At which biaxial strain in the (001) plane does Y5Ni2Bi (I4/mcm) attain a volume per atom of 24.12 Å³, within a tolerance of 0.03 Å³? Calculations with PET-OMAD-S in UPET are used to answer this. Calculations are available only at the following settings: -2.4, -1.2, 0, +1.2 and +2.4 %.

The first run, at -2.4 %, gives 23.99 Å³. With the value too low, the relation that stretching a crystal usually gives it more volume determines the side on which to continue. The run at 0 % returns 24.20 Å³. Fitting a straight line to the two most recent runs gives an estimate of about -0.9 %. The nearest setting that can be used is -1.2 %, where the result is 24.12 Å³. The result matches the target within the tolerance, and the workflow stops after three runs.